Search over biaxial strain in the (110) plane for a chosen density of Sr2HfTiO6 (P4/mmm)

For Sr2HfTiO6 (P4/mmm), the biaxial strain in the (110) plane that gives a density of 5.86 g/cm³, within 0.02 g/cm³, is sought with PBE calculations in SIESTA 5.4.2. Available settings for runs: 0, +1.5, +3 and +4.5 %, and none in between.

A first calculation at 0 % yields 6.26 g/cm³. The current value is too high. As stretching a crystal usually lowers its density, the search steps to +1.5 % and obtains 6.12 g/cm³. A straight line through the last two runs reaches the target at about +4.3 %. The nearest available setting, +4.5 %, gives 5.85 g/cm³. This is within tolerance of the target, 5.86 g/cm³, and the search ends after three runs.

Run log, in the order the calculations were made:

```
strain (%),density (g/cm³)
0,6.26
1.5,6.12
4.5,5.85
```